Searching crystals that contain gallium for one with the wanted band gap

The question was which of these 14 crystals that contain gallium reaches a band gap of 4.366 eV, give or take 0.060 eV. I worked through them one by one with WC in GPAW. Before these calculations I had relaxed the crystal structures with PBE.

The table below gives the mean atomic mass of each candidate, known before the search.

<table>
<tr><th>candidate</th><th>mean atomic mass (u)</th></tr>
<tr><td>GaCuBSe4 (I-4)</td><td>65.7</td></tr>
<tr><td>Ga2In2Te3Se (Fmm2)</td><td>103.9</td></tr>
<tr><td>AlGa2Sb2As (Imm2)</td><td>80.8</td></tr>
<tr><td>Sr2Ta2GaIr4 (C2/m)</td><td>152.9</td></tr>
<tr><td>AlGaCu2O4 (P-3m1)</td><td>36.0</td></tr>
<tr><td>Mn4AlGaB4 (C2/m)</td><td>36.0</td></tr>
<tr><td>Ga3InO6 (Cm)</td><td>42.0</td></tr>
<tr><td>AlGa2InP4 (Cm)</td><td>50.6</td></tr>
<tr><td>Ga2AsP (R3m)</td><td>61.3</td></tr>
<tr><td>AlGaBAs3 (C222_1)</td><td>55.4</td></tr>
<tr><td>GaPO4 (P3_121)</td><td>27.4</td></tr>
<tr><td>AlGaSbP (I2_12_12_1)</td><td>62.4</td></tr>
<tr><td>TiGaInAs3 (P3m1)</td><td>76.2</td></tr>
<tr><td>Al2GaAs3 (Cm)</td><td>58.1</td></tr>
</table>

The choice was guided by earlier results on crystals that contain gallium: those with a higher mean atomic mass mostly have a smaller band gap. The first candidate was Mn4AlGaB4. Its band gap is 0.000 eV. That was too low. I tried GaPO4 next, with a mean atomic mass of 27.4 u, which is lower, and found 4.376 eV. So this one fits, and I did not need to look further.